### Screening crystals of space group P4/mmm for a target formation energy

Which of 9 crystals of space group P4/mmm has a formation energy of -1.92 eV/atom, within 0.08 eV/atom? The formation energy is calculated with PBE+D3 in CP2K, one candidate at a time. The table lists the volume per atom of the candidates, as obtained in earlier calculations.

```
candidate,volume per atom (Å³)
Zn4Bi2S,24.6
La6ZnSnC2,27.9
Cs2BaPbBr6,45.9
MgCuPI,21.0
NaLaSbI,33.8
Zn4As2S,19.3
InAs,23.9
Cs2IBr,47.3
Li4PbSe2I2,27.4
```

The choice of candidates follows a trend seen in earlier results for crystals of space group P4/mmm, where a larger volume per atom mostly goes with a lower formation energy.

Candidate 1 is Zn4As2S, and the result is -0.05 eV/atom. Since the value exceeds the target, a crystal with a larger volume per atom is chosen next. This is Cs2BaPbBr6, at 45.9 Å³, which gives -1.92 eV/atom. The search ends here, since this crystal meets the target within the tolerance.